Among 8 crystals that contain cadmium, a crystal with a longitudinal speed of sound of 5.020 km/s within 0.030 km/s is sought. The candidates are calculated one after another with Stillinger-Weber in LAMMPS.

For each candidate, the mean nearest-neighbour distance obtained in earlier calculations is given in the table below.

```
candidate,mean nearest-neighbour distance (Å)
Cd2HgS3 (P3m1),2.53
ZnCdTeSe (Pmm2),2.57
ZnCd3Se4 (Pc),2.54
Cd5HgSe6 (P31m),2.62
Cd6TeSe3S2 (Pm),2.58
CdHg5Te2Se2S2 (C2),2.62
Zn5CdTe2Se3S (Cm),2.47
Zn6Cd6TeSe2S9 (P31m),2.41
```

In earlier results for crystals that contain cadmium, crystals with a larger mean nearest-neighbour distance were mostly found to have a lower longitudinal speed of sound, and this was taken into account in choosing the next candidate. The first crystal examined is CdHg5Te2Se2S2, and its longitudinal speed of sound is 3.138 km/s. The result lies below the target. Accordingly, Zn5CdTe2Se3S, whose mean nearest-neighbour distance of 2.47 Å is smaller, is calculated next and gives 4.664 km/s. The value is too low, and Zn6Cd6TeSe2S9, having a smaller mean nearest-neighbour distance of 2.41 Å, is therefore examined. It gives 5.036 km/s. This crystal is therefore the one that was sought, and the search was concluded after three runs.